This search looks for the biaxial strain in the (001) plane that gives Ni3Pd2PtSi3 (Pm) a volume per atom of 13.063 Å³, within 0.020 Å³. All runs use MACE-MPA-0 in MACE 0.3.16. The available settings are -2, -1, 0, +1 and +2 %, and no others can be run.

The first run, at 0 %, gives 13.110 Å³. Running -1 % next gives 13.021 Å³. The choice of side comes from the fact that stretching a crystal usually gives it more volume, and the value before it was too high. So the target of 13.063 Å³ is bracketed by two neighbouring settings, -1 % and 0 %, without either being close enough. The closest result is 13.021 Å³, for -1 %. A linear estimate between the two puts the crossing at about -0.5 %.